Which of 12 crystals that contain tellurium has a band gap of 2.19 eV, within 0.10 eV? I calculate the band gap one candidate at a time with TASK in GPAW. Before these calculations, all structures were relaxed with PBE. The table shows the mean atomic mass, which is known for all candidates.

```
candidate     structure  mean atomic mass (u)
CaTe2              Pa-3                 98.43
Cd5Pb3Te8            Cm                137.78
Ga4Tl4Te6SeS       Amm2                123.32
Sc3BiTe4Se2          Pm                101.22
Zn3CdTe4           P3m1                102.37
AlCuTe2           I-42d                 86.43
BiSb3Te4Se2          Pm                124.26
Mg4Te3Se           P3m1                 69.87
Zn2Hg2Te3Se        Pmm2                124.21
MgTe2              Pa-3                 93.17
In2TeC              R3m                 92.31
Hg2TeS            P-4m2                140.21
```

Guide for the choice: in earlier results for crystals that contain tellurium, crystals with a higher mean atomic mass have mostly had a smaller band gap.

1. My first run is for Zn2Hg2Te3Se. The band gap is 0.76 eV.
2. Too low. I pick Sc3BiTe4Se2, with a lower mean atomic mass of 101.22 u, and get 1.68 eV.
3. Fitting a straight line to the last two results gives a mean atomic mass of about 88.48 u. The nearest candidate left is AlCuTe2, at 86.43 u, which gives 2.20 eV.

That puts it within the tolerance of the target, so this is the crystal sought, found after three runs.